Target: a band gap of 2.562 eV within 0.080 eV, among 9 crystals that contain selenium. Each candidate is calculated in turn with MS2 in GPAW 26.7.0.

Earlier calculations provide the formation energy of every candidate, listed below.

| candidate | formation energy (eV/atom) |
|---|---|
| Hg4TeSeS2 (Cm) | -0.1638 |
| Mg4TeSeS2 (Cm) | -1.3370 |
| In2AgAsSe2 (I-4m2) | -0.3146 |
| MgZnSe2 (P3m1) | -0.9927 |
| HgSe (wurtzite) | -0.2034 |
| Zn4TeSeS2 (Cm) | -0.6230 |
| LaCeTa2Se2 (P4mm) | -0.6107 |
| Cd2TeSe (P-4m2) | -0.4770 |
| Cd4TeSeS2 (Cm) | -0.5451 |

For crystals that contain selenium, earlier results link a higher formation energy mostly to a smaller band gap. The search uses this to choose candidates.

1. First candidate: In2AgAsSe2, giving 0.000 eV.
2. Too low. Next is Mg4TeSeS2, whose formation energy is lower at -1.3370 eV/atom, giving 2.561 eV.

The result is within the tolerance, and this crystal is the one sought.